At which share of Ge replaced by Sn does the transverse speed of sound of Ge (diamond) reach 2.71 km/s? We allow a tolerance of 0.05 km/s and find the answer with PET-OMAD-S calculations in UPET 0.3.1. To answer this, we work with a short list of settings: 0, 37.5, 50, 87.5 and 100 %. No other settings can be used for the runs.

The first run, at 37.5 %, gives 2.14 km/s. This is too low. From one run alone we cannot tell which way to move, so a second run is made at 50 %. It gives 2.12 km/s. The value got worse, which means we went in the wrong direction. We next run at 0 %, on the opposite side, and get 2.73 km/s. That result lies within the tolerance, and we can stop here. The search took three runs. If we want exactly 2.71 km/s, interpolating between the runs gives a setting of about 1.3 %.